Exercise: setting the band gap of MnS (R-3m) by changing the biaxial strain in the (0001) plane

The goal is to find the biaxial strain in the (0001) plane that brings the band gap of MnS (R-3m) to 0.192 eV, with a tolerance of 0.020 eV. Each run is a PBEsol calculation in VASP. Keep in mind that runs exist for -1.6, -0.8, 0, +0.8 and +1.6 % only.

Our first run is at 0 %. The result is 0.350 eV.
We are above the target. To find out which direction helps, we run at -1.6 % as well, which gives 0.178 eV.
That meets the target of 0.192 eV within the tolerance, and the search ends.
By interpolation, the setting for exactly 0.192 eV is about -1.470 %.